Which of 11 crystals that contain zirconium has an elastic constant C12 of 14 GPa, within 1 GPa? I calculate the elastic constant C12 one candidate at a time with PBE+D3(BJ) in GPAW.

Earlier calculations give the mean nearest-neighbour distance of each candidate:

| candidate | structure | mean nearest-neighbour distance (Å) |
|---|---|---|
| ZrHfSe2S2 | P3m1 | 2.5896 |
| ZrHfS4 | P-3m1 | 2.5479 |
| Zr2Se3S | P3m1 | 2.6383 |
| ZrTiS4 | P-3m1 | 2.4869 |
| ZrPI | P3m1 | 2.6921 |
| ZrSnSe4 | P-3m1 | 2.7017 |
| ZrHfSeS3 | P3m1 | 2.5687 |
| ZrTe2 | CdI2 type | 2.8811 |
| ZrSeS | P-3m1 | 2.6177 |
| ZrSnS4 | P-3m1 | 2.5659 |
| ZrAsBr | P3m1 | 2.6821 |

I rely on a trend from earlier results for crystals that contain zirconium: those whose mean nearest-neighbour distance is larger mostly have an elastic constant C12 that is lower.

Starting with ZrSnSe4, I obtain 26 GPa. Too high. I pick ZrTe2, with a larger mean nearest-neighbour distance of 2.8811 Å, and get 14 GPa. This crystal fits the requirement. Search complete.